# Matching a required lattice parameter c within a set of crystals of space group Ibam

Calculations with PBE+D3(BJ) in VASP 6.6.1 were run on one candidate at a time to find which of 8 crystals of space group Ibam had a lattice parameter c of 5.832 Å, within 0.030 Å. Values of mean atomic mass, available in advance for all candidates, are listed here.

| candidate | mean atomic mass (u) |
|---|---|
| MgSiO3 | 20 |
| SiSe2 | 62 |
| CdCl2 | 61 |
| SiTe2 | 94 |
| GeS2 | 46 |
| BeI2 | 88 |
| SnSe2 | 92 |
| GeSe2 | 77 |

Earlier results for crystals of space group Ibam showed that those with a higher mean atomic mass mostly had a larger lattice parameter c. This guided the choice of candidates. The first candidate was SiTe2, with a lattice parameter c of 6.350 Å. To bring the value down toward the target, SiSe2 was taken next for its lower mean atomic mass of 62 u. The result was 5.839 Å. Its result lay close enough to the target of 5.832 Å, so this was the crystal that was looked for.